# Determination of the pressure at which Ge2Pb5C3 (P3m1) attains a target mean nearest-neighbour distance

Calculations with MACE-MPA-0 in MACE were used to find the pressure that brings the mean nearest-neighbour distance of Ge2Pb5C3 (P3m1) to 2.4842 Å within 0.0040 Å. Calculations are available only at 0, 1.5, 3 and 4.5 GPa.

Starting at 0 GPa, the calculation gives 2.4918 Å. The result is too high. The side of the next step is fixed by the fact that pressure usually brings the atoms closer together, and the run at 3 GPa gave 2.4540 Å.

The target lies between the results at 0 GPa and 3 GPa, so the next run was made at 1.5 GPa, which gives 2.4715 Å. Neither 0 GPa nor 1.5 GPa, which are neighbouring settings, gives a result within the tolerance of the target, although the target of 2.4842 Å lies between their results. The closer of the two is 0 GPa, at 2.4918 Å. The target would be reached at about 0.6 GPa on a straight line between them.

The following table lists all runs in chronological order.

\begin{tabular}{lr}
\hline
pressure (GPa) & mean nearest-neighbour distance (Å) \\
\hline
0 & 2.4918 \\
3 & 2.4540 \\
1.5 & 2.4715 \\
\hline
\end{tabular}